Search over pressure for a chosen density of TiMoS4 (P-6m2)

Which pressure gives TiMoS4 (P-6m2) a density of 4.489 g/cm³, within 0.030 g/cm³? Each run is a PBE+D3(BJ) calculation in VASP 6.6.1. Calculations can be done at 0, 2, 4 and 6 GPa only.

Run 1 at 4 GPa yields 4.535 g/cm³. The value so far is too high. Since pressure raises the density, the next setting is 0 GPa, which gives 4.247 g/cm³. The results at 0 GPa and 4 GPa lie on either side of the target. 2 GPa lies between them and gives 4.407 g/cm³. The target of 4.489 g/cm³ falls between the results of two adjacent settings, 2 GPa and 4 GPa. Both miss the tolerance, so the search stops without a match. The best available is 4 GPa at 4.535 g/cm³. A linear estimate places the target at about 3.3 GPa.